The question here is which of 13 point defects in crystals that contain gold has a change in volume per atom of -1.06 %, to within 0.20 %. We calculate the change in volume per atom for one candidate at a time with LDA in VASP. From previous calculations, the distance to the site's neighbours of each candidate is as follows.

```json
[
  {"candidate": "Au5Sn", "crystal structure": "R32", "defect": "Zn-doped, cell of 24 atoms", "mean distance to neighbours (Å)": 2.8428},
  {"candidate": "Ti3Au", "crystal structure": "Pm-3n", "defect": "25% Ni", "mean distance to neighbours (Å)": 2.7189},
  {"candidate": "Au", "crystal structure": "fcc", "defect": "12.5% In", "mean distance to neighbours (Å)": 2.8916},
  {"candidate": "Ni4AgAuSn4", "crystal structure": "Pm", "defect": "25% As", "mean distance to neighbours (Å)": 2.4003},
  {"candidate": "TiAu", "crystal structure": "P4/nmm", "defect": "25% Ag", "mean distance to neighbours (Å)": 2.9411},
  {"candidate": "TiAu4", "crystal structure": "I4/m", "defect": "16.7% Ta", "mean distance to neighbours (Å)": 2.8352},
  {"candidate": "NiCu2Au", "crystal structure": "P2/m", "defect": "25% Li", "mean distance to neighbours (Å)": 2.5414},
  {"candidate": "AgAu2Sn", "crystal structure": "P-6m2", "defect": "Pb-doped, cell of 32 atoms", "mean distance to neighbours (Å)": 2.8771},
  {"candidate": "InCoCuAu", "crystal structure": "F-43m", "defect": "25% Al", "mean distance to neighbours (Å)": 2.5157},
  {"candidate": "Ag2Au2PdSb", "crystal structure": "P-4m2", "defect": "25% Cd", "mean distance to neighbours (Å)": 2.8087},
  {"candidate": "LaAuSb2", "crystal structure": "P4/nmm", "defect": "25% Y", "mean distance to neighbours (Å)": 3.2528},
  {"candidate": "AuSn", "crystal structure": "NiAs type", "defect": "6.25% Cu", "mean distance to neighbours (Å)": 2.7247},
  {"candidate": "Ba2AgAuBi2", "crystal structure": "P-6m2", "defect": "Pb-doped, cell of 24 atoms", "mean distance to neighbours (Å)": 3.0112}
]
```

Earlier results for point defects in crystals that contain gold show that those with a larger distance to the site's neighbours mostly have a larger change in volume per atom, which guides the choice. A first calculation, for Ni4AgAuSn4 with 25% As, yields a change in volume per atom of -3.14 %. This is below the target, so we move to a crystal with a larger distance to the site's neighbours, namely Ti3Au with 25% Ni (2.7189 Å), which gives -2.48 %. The value falls short of the target, which points to a larger distance to the site's neighbours. The next candidate is Au with 12.5% In, with 2.8916 Å, giving 2.51 %. From a straight line through the last two results, the distance to the site's neighbours we want is about 2.7680 Å. The nearest remaining candidate is Ag2Au2PdSb with 25% Cd (2.8087 Å), giving 1.07 %. The last two results, taken on a straight line, reach the target at a distance to the site's neighbours of approximately 2.6861 Å. The candidate closest to this value is AuSn with 6.25% Cu (2.7247 Å), for which the result is -1.18 %. This is the crystal we were looking for, so the search ends here.